## Finding the share of Te replaced by S that gives Mg3CdTe3Se (Pmm2) a chosen transverse speed of sound

At what share of Te replaced by S does Mg3CdTe3Se (Pmm2) reach a transverse speed of sound of 1.864 km/s, to within 0.030 km/s? Calculations with PBEsol in VASP 6.6.1 answer this. The set of possible runs is fixed: 0, 33.3, 66.7 and 100 %.

Starting at 0 %, the result is 1.732 km/s. The first run used the setting at one end of the range, and its value came out too low. That leaves only the settings on one side, so 33.3 % is tried next. It gives 1.865 km/s. The result lies within the tolerance, which ends the search after two runs. Interpolated between the runs, the setting for exactly 1.864 km/s is about 33.0 %.